For Nb2W2Mo (I4/mmm), we search for the biaxial strain in the (001) plane that gives a mean nearest-neighbour distance of 2.787 Å, with a tolerance of 0.003 Å. The calculations use PET-OMat-S in UPET. Calculations are limited to this set: 0, +1.5, +3 and +4.5 %.

Our starting point is 0 %, with a result of 2.769 Å. A value that is too low has to be corrected, and because stretching a crystal usually moves its atoms apart, the correction means going to +3 %. That run gives 2.806 Å. Fitting a straight line to the last two points gives about +1.5 %. The closest setting we can use is +1.5 %, with a result of 2.786 Å. That is close enough to 2.787 Å, and the search ends after three runs.